**Screening crystals of three elements for a prescribed maximum zone-centre phonon frequency without LO shift**

Which of 15 crystals of three elements has a maximum zone-centre phonon frequency without LO shift of 395.6 cm⁻¹, within 20.0 cm⁻¹? Candidates are calculated one at a time with PET-MAD-S 1.6 in UPET 0.3.1.

The bulk modulus of each candidate is known from earlier calculations. The values are listed below.

```
candidate  structure  bulk modulus (GPa)
HfMo2N3         C2/m                 275
HfIrSi2       Pmn2_1                 171
Zr5TiN6         C2/m                 213
TiTaAl6         Cmmm                 112
GeSnPb2          R3m                  41
TiGeC2        P6_3mc                 161
Ga3As2P         P3m1                  67
LiBe2Ge2      P4/nmm                  71
GeSn2S3        P-3m1                  56
Mg10AlTl          C2                  40
Ca3TeC         Pm-3m                  53
YGa4N5          R-3m                 226
Hf3TaC4       P4/mmm                 229
KInBr2         P-3m1                  17
W4MoN5         P-6m2                 333
```

Earlier results for crystals of three elements show that those with a higher bulk modulus mostly have a higher maximum zone-centre phonon frequency without LO shift. This guides the choice among the candidates.

The first candidate is HfMo2N3, with a maximum zone-centre phonon frequency without LO shift of 577.8 cm⁻¹. This result is too high, so the next candidate should have a lower bulk modulus. It is HfIrSi2, with a bulk modulus of 171 GPa, and gives 389.2 cm⁻¹. The crystal therefore meets the target. No further candidates were examined.